r2SCAN+D3(BJ) calculations in GPAW 26.7.0 locate the thickness of a film with (010) faces that gives Ga (Cmce) a work function of 4.64 eV, within 0.03 eV. The structures are relaxed with PBEsol first and then used as they are. The setup permits calculations at 3.8, 7.6, 11.5 and 15.3 Å and at no other settings.

The search begins at 15.3 Å, which gives 4.79 eV. The search opens at the extreme end of the range, and the result there is too high. That leaves settings on one side only. We run 11.5 Å next and obtain 4.65 eV. That meets the target of 4.64 eV within the tolerance, and the search stops.